Aim: find the strain along [100] under uniaxial stress at which SiGeO4 (Cmmm) has a transverse strain of -0.119 %, within 0.030 %. Method: PBE, run in VASP 6.6.1. The choice is restricted to -2.4, -1.2, +1.2 and +2.4 %.

At -1.2 %, the first calculation gives 0.147 %.
So far the result is too high. It is known that a crystal that is stretched in one direction usually shrinks across it. The search therefore moves to +2.4 %, which gives -0.240 %.
The last two runs, joined by a straight line, point to about +1.3 %. The run is made at +1.2 %, the nearest setting, and gives -0.128 %.
This lies close enough to the target of -0.119 %, and the search stops after three runs.